### Which of the crystals of space group R3m that contain nitrogen has the wanted mean nearest-neighbour distance

Calculations with PET-OMat-S+D3(BJ) in UPET are used to find which of 14 crystals of space group R3m that contain nitrogen reaches a mean nearest-neighbour distance of 2.3092 Å, within 0.0300 Å. We go through the candidates one by one. Each candidate comes with a known mean atomic mass, as listed here.

```json
[
  {"candidate": "Sc4Al2GaN7", "mean atomic mass (u)": 28.7},
  {"candidate": "In4AsP2N", "mean atomic mass (u)": 76.3},
  {"candidate": "Zr2BrN2Cl", "mean atomic mass (u)": 54.3},
  {"candidate": "ZnSiN2", "mean atomic mass (u)": 30.4},
  {"candidate": "CdSiN2", "mean atomic mass (u)": 42.1},
  {"candidate": "AlBN2", "mean atomic mass (u)": 16.5},
  {"candidate": "H6CNF", "mean atomic mass (u)": 5.7},
  {"candidate": "SiGe4SnN8", "mean atomic mass (u)": 39.2},
  {"candidate": "Y2GaInN4", "mean atomic mass (u)": 52.3},
  {"candidate": "YScIn2N4", "mean atomic mass (u)": 52.4},
  {"candidate": "YScN2", "mean atomic mass (u)": 40.5},
  {"candidate": "Zn2NCl", "mean atomic mass (u)": 45.1},
  {"candidate": "ScAlN2", "mean atomic mass (u)": 25.0},
  {"candidate": "Sc3AlInN5", "mean atomic mass (u)": 34.7}
]
```

Earlier results for crystals of space group R3m that contain nitrogen show that those with a higher mean atomic mass mostly have a larger mean nearest-neighbour distance. We use this to guide the choice.

The first candidate is CdSiN2, which gives 1.8368 Å. Too low. To bring the value up, we move to a higher mean atomic mass. The next candidate is In4AsP2N with 76.3 u, and it gives 2.4263 Å. That is too high, so next we pick a crystal with a lower mean atomic mass: Zr2BrN2Cl, at 54.3 u. It gives 2.3614 Å. The value is above the target. We therefore choose Y2GaInN4, which has a lower mean atomic mass of 52.3 u, and obtain 2.3123 Å. That is close enough to 2.3092 Å, and the search ends with this crystal.